Finding the shear strain between [0001] and [11-20] that sets the Fermi velocity of AuSn (NiAs type)

Worked exercise: using r2SCAN in the unnamed code, determine the shear strain between [0001] and [11-20] for which the Fermi velocity of AuSn (NiAs type) equals 11.73 ×10⁵ m/s to within 0.01 ×10⁵ m/s. Runs are available at 0, +1.5, +3 and +4.5 % only, so the answer must be sought among these settings.

We begin at +4.5 % and obtain 11.59 ×10⁵ m/s. With the first run made at a limit of the range and its value too low, settings on only one side are left for consideration. +3 % is selected next. The result is 11.73 ×10⁵ m/s. This meets the target of 11.73 ×10⁵ m/s within the tolerance, and the search ends after two runs.